We look for the biaxial strain in the (100) plane that gives BaZnSO (Cmcm) a minimum direct gap of 4.40 eV, within 0.01 eV, using PBE0@PBE calculations in GPAW. The crystal structures were relaxed beforehand with PBEsol, a different method from the one used for these values. Keep in mind that calculations are possible at 0, +1.2, +2.4 and +3.6 % only.

The search begins at 0 %, which gives 4.50 eV. Since the starting setting was an extreme one and its result came out too high, the search can only move in one direction. Trying +1.2 % gives 4.48 eV. Right direction, but not far enough yet. A run at +2.4 % gives 4.45 eV. Next, a linear estimate from the last two runs gives about +4.4 %, so the run is made at +3.6 %. It gives 4.40 eV. Since this is within the tolerance, no further runs are needed. In total the search took four runs.